## Finding the biaxial strain in the (001) plane that gives PbO (P4/nmm) a chosen band gap

For PbO (P4/nmm), the band gap should reach 1.88 eV, within 0.01 eV. The task is to find the biaxial strain in the (001) plane at which this happens. Each run is an HSE06 calculation in VASP. A relaxation with rev-vdW-DF2 was done first. The calculations here use the resulting structures. The calculations can only be done at -1.5, -1, -0.5 and 0 %.

A first run is made at 0 %. It gives 2.00 eV.

A value above the target at the end of the range leaves only one direction open. The run with -1 % comes next and gives 1.92 eV.

A straight line through the last two runs reaches the target at about -1.50 %. The nearest available setting is -1.5 %. It gives 1.88 eV.

This is within the tolerance. The search is complete.